For 12 crystals of three elements, HSE06 calculations in VASP 6.6.1 determine the minimum direct gap one crystal at a time until one matches 2.12 eV within 0.20 eV. Before these calculations, we relax all crystal structures with r2SCAN.

We already know the mean atomic mass of every candidate, as the following table shows.

```
candidate              mean atomic mass (u)
MgGa2Se4 (I-42m)                      68.52
Al2GaP3 (I-4m2)                       36.10
MgCdSe2 (P-4m2)                       73.66
Cs5Sr2Bi3 (I4/mmm)                   146.67
Al5GaSb6 (P-4m2)                      77.93
ScGaO3 (C2/m)                         32.54
K5LiSe3 (P-62m)                       48.82
HfInAu (half-Heusler)                163.43
ScAsO4 (I4_1/amd)                     30.65
AlBN2 (R3m)                           16.45
HfSnO4 (P2_1/c)                       60.20
ScGaN2 (C2/m)                         35.67
```

Earlier results for crystals of three elements show that those with a higher mean atomic mass mostly have a smaller minimum direct gap. This guides the choice among the candidates.

For ScGaO3, the first candidate, the calculation yields 5.87 eV. Since the value is too high, we move to a higher mean atomic mass and calculate Cs5Sr2Bi3 (146.67 u), which yields 0.38 eV. Too low, so we choose Al5GaSb6, whose mean atomic mass is lower at 77.93 u. Its result is 1.61 eV. The last two results, joined by a straight line, point to a mean atomic mass of about 49.43 u. Of the candidates left, K5LiSe3 lies closest with 48.82 u. It gives 2.25 eV. This crystal reaches the target of 2.12 eV within the tolerance, and the search stops.